Here we search for one setting. What biaxial strain in the (001) plane brings the mean nearest-neighbour distance of Ba3ZrTi2O9 (Cmmm) to 2.1362 Å? We accept any result within 0.0010 Å. The runs use UPET with PET-OMat-S+D3(BJ). The available settings are -2.4, -1.6, -0.8 and 0 %. No values in between can be computed here.

First try: -1.6 %. This gives 2.1463 Å. Physics tells us that stretching a crystal usually moves its atoms apart. The value is too high, so we step to -2.4 %. The result is 2.1361 Å. This is close enough to the target of 2.1362 Å. We stop here. If we interpolate between runs, the exact value of 2.1362 Å falls at about -2.392 %.